Among 9 crystals that contain sulfur, one is to be found whose minimum direct gap equals 0.67 eV within a tolerance of 0.06 eV. The candidates are calculated one after another, with PBEsol+D3 in GPAW. The geometries were taken from an earlier relaxation carried out with r2SCAN+D3(BJ). The mean atomic mass of each candidate is already known and is listed below.

| candidate | structure | mean atomic mass (u) |
|---|---|---|
| Ga7InSe7S | P3m1 | 74 |
| Al4Se3S | P3m1 | 47 |
| BeS | P-3m1 | 21 |
| InS | P-6m2 | 73 |
| Ga2TeS | R3m | 75 |
| In4Te2SeS | Cm | 103 |
| Ga4In4Se7S | P3m1 | 83 |
| Sn3Se5S | Cm | 87 |
| BiS2 | C2/m | 91 |

The selection is guided by earlier results for crystals that contain sulfur, in which a higher mean atomic mass mostly accompanies a smaller minimum direct gap.

The first candidate is Al4Se3S, and its minimum direct gap is found to be 2.02 eV. This is too high, so a crystal with a higher mean atomic mass is taken next: InS, whose mean atomic mass is 73 u. It gives 0.71 eV. The crystal sought has thus been found, after two runs.